The aim is to find, among 9 crystals of space group P2/m, a crystal with a density of states near the Fermi level of 0.342 states/eV per atom, to within 0.050 states/eV per atom. Each candidate is calculated in turn with LDA in Quantum ESPRESSO. Structures had been relaxed with PBE prior to these runs.

Each candidate's mean atomic mass is known in advance. The table gives it.

```
candidate  mean atomic mass (u)
NiCu2Ag                    73.4
CoNi2Pt                    92.8
PtIr3                     192.9
Ni3Pt                      92.8
Hf2TiCrN4                  64.1
Ni5Pt                      81.4
AgW3                      164.8
MnCrB8                     19.3
Cu5Pt                      85.5
```

Earlier results for crystals of space group P2/m show that those with a higher mean atomic mass mostly have a higher density of states near the Fermi level. I use this to guide the choice. The search begins with AgW3, with a density of states near the Fermi level of 0.659 states/eV per atom. The result is above the target. Next is CoNi2Pt, whose mean atomic mass is lower at 92.8 u. It gives 1.417 states/eV per atom. The run for CoNi2Pt goes against the tendency. Other factors besides the mean atomic mass matter. Since the value is above the target, the search moves to a crystal with a lower mean atomic mass, namely MnCrB8 (19.3 u), which gives 0.263 states/eV per atom. Since the value falls short, I move to a higher mean atomic mass and choose Hf2TiCrN4 (64.1 u). The result is 0.367 states/eV per atom. This is the crystal I was looking for, so the search ends here.